Tuning the density of FePd (P4/mmm) by pressure

This search determines the pressure that gives FePd (P4/mmm) a density of 9.968 g/cm³ within 0.030 g/cm³. Each run is a PBE calculation in Quantum ESPRESSO. The available settings are limited to 0, 2.5, 5, 7.5 and 10 GPa.

Starting at 0 GPa, the result is 9.680 g/cm³.

The next run uses 2.5 GPa and gives 9.824 g/cm³. It was chosen because the value so far is too low and pressure raises the density.

From a straight line through the two latest points, the target lies at about 5.0 GPa. At 5 GPa, the nearest setting, the result is 9.960 g/cm³.

With this result the target of 9.968 g/cm³ is met within the tolerance, after three runs in total.